We look for a crystal among 13 crystals that contain nitrogen whose density is 6.935 g/cm³, within 0.300 g/cm³. The density is calculated with PET-OMAD-S, using UPET, for one candidate after the other.

We already have the mean atomic mass for all candidates, as listed below.

```
candidate,structure,mean atomic mass (u)
Al2B3N5,C2,15.6
Si5Ge7N16,P1,31.2
Nb2CN,C2/m,53.0
Ta2WCN2,Pm,97.6
Hf2WMo3N6,P3m1,76.1
Ti3InN,Pm-3m,54.5
HfTiVN3,P3m1,53.2
MgGeN2,I-42d,31.2
GaIn2SbN2,P3m1,74.9
Mg2PN3,Cmc2_1,20.3
ZnSnN2,P-4m2,53.0
Zr2AsN,P4/mmm,67.8
Si3Ge3N8,P3,29.6
```

In earlier results for crystals that contain nitrogen, the mean atomic mass and the density mostly rise together, so a higher mean atomic mass points to a higher density. This guides the choice. The first candidate is Al2B3N5, with a density of 3.448 g/cm³. The value falls short of the target, so we go to a higher mean atomic mass. For Si5Ge7N16 (mean atomic mass 31.2 u), the result is 4.463 g/cm³. The linear estimate from the last two results is a mean atomic mass of about 69.2 u. The closest remaining candidate is Zr2AsN, with 67.8 u, and it yields 7.001 g/cm³. With a result this close to 6.935 g/cm³, this crystal is the answer, found after three runs.